Calculations with PBEsol, run in VASP 6.6.1, are used here to find the biaxial strain in the (001) plane that brings the volume per atom of Cd4Te2SeS (Pm) to 29.76 Å³ within 0.08 Å³. Not every setting is open to calculation. Runs can be carried out at -3, -1.5, 0, +1.5 and +3 % only.

Starting at 0 %, the calculation gives 30.22 Å³. It is well established that stretching a crystal usually gives it more volume. Given that the current value is too high, -3 % is the natural next choice, and it yields 29.40 Å³. Going by a straight line through the last two runs, the target should be near -1.7 %. The nearest setting, -1.5 %, produces 29.81 Å³. That is within the tolerance, so the search ends after three runs.